Using Quantum ESPRESSO with PBEsol, a series of runs for C (diamond) was made to locate the biaxial strain in the (111) plane that gives a band gap of 3.988 eV to within 0.006 eV. Runs are restricted to -1.5, -0.75, 0, +0.75 and +1.5 %.

The search begins at 0 %, where the result is 4.039 eV.

A second run at +1.5 % is needed, since the first value lies above the target and says nothing about the direction. It returns 3.934 eV.

From a straight line through the two most recent results, the target should be met at roughly +0.73 %. At +0.75 %, the nearest available setting, the result is 3.984 eV.

With this value inside the tolerance, the search is complete.